The goal is a minimum direct gap of 8.7 eV, within 0.2 eV, found among 14 crystals of two elements. The minimum direct gap of each candidate is calculated in turn with HLE16 in VASP. Before the calculations, each structure was relaxed with r2SCAN.

The mean atomic mass of each candidate is known in advance and listed here.

```json
[
  {"candidate": "Ta2O5", "structure": "C2/c", "mean atomic mass (u)": 63},
  {"candidate": "Si4Sn", "structure": "C2/m", "mean atomic mass (u)": 46},
  {"candidate": "BeSe", "structure": "zinc blende", "mean atomic mass (u)": 44},
  {"candidate": "Ta2S5", "structure": "C2/c", "mean atomic mass (u)": 75},
  {"candidate": "BeS", "structure": "zinc blende", "mean atomic mass (u)": 21},
  {"candidate": "CdS", "structure": "wurtzite", "mean atomic mass (u)": 72},
  {"candidate": "BeO", "structure": "zinc blende", "mean atomic mass (u)": 13},
  {"candidate": "ZnSe", "structure": "zinc blende", "mean atomic mass (u)": 72},
  {"candidate": "Ga2O3", "structure": "R-3c", "mean atomic mass (u)": 37},
  {"candidate": "In2O3", "structure": "R-3c", "mean atomic mass (u)": 56},
  {"candidate": "MgTe", "structure": "wurtzite", "mean atomic mass (u)": 76},
  {"candidate": "GaP", "structure": "zinc blende", "mean atomic mass (u)": 50},
  {"candidate": "BaSe3", "structure": "Cmcm", "mean atomic mass (u)": 94},
  {"candidate": "BeTe", "structure": "zinc blende", "mean atomic mass (u)": 68}
]
```

The choice is guided by earlier results for crystals of two elements. There, crystals with a higher mean atomic mass mostly had a smaller minimum direct gap.

Candidate one is Si4Sn, which gives 1.1 eV.

The value falls short, so we pick BeO, with a lower mean atomic mass of 13 u. Its result is 8.8 eV.

Found it after two runs. The search ends.